For BeSe (zinc blende), which strain along [111] under uniaxial stress gives a transverse strain of 0.26 %, to within 0.03 %? Calculations with PBEsol, run in GPAW 26.7.0, will tell us. Calculations can only be run at the following settings: -1.5, -0.75, +0.75 and +1.5 %.

We start at +0.75 %, which gives -0.13 %. The current value is too low, and a crystal that is stretched in one direction usually shrinks across it. This points towards -0.75 %, where the result is 0.13 %.

From a straight line through the two most recent points, the target lies near -1.50 %. At -1.5 %, the nearest available setting, the result is 0.27 %. The target of 0.26 % is met within the tolerance, and the search ends here.